The question is at which share of Ba replaced by Sr the density of Ba2TaInO6 (P4/mmm) reaches 6.665 g/cm³, within 0.040 g/cm³, and PBE calculations in VASP are used to find it. Keep in mind that the available settings are limited to 0, 25, 50, 75 and 100 %.

The search begins at 0 %, which gives 7.416 g/cm³. The first run used the setting at the very end of the range, and its result was too high, so the search continued with the settings on the only side left, beginning with 25 %. It gave 7.227 g/cm³.

A linear estimate from the last two results points to roughly 99 %. Running at 100 %, the nearest setting to that, gives 6.645 g/cm³. The result is within the tolerance, which ends the search after three runs.

For reference, here are all the runs described above, in the order I made them:

```json
[
  {"share replaced (%)": 0, "density (g/cm³)": 7.416},
  {"share replaced (%)": 25, "density (g/cm³)": 7.227},
  {"share replaced (%)": 100, "density (g/cm³)": 6.645}
]
```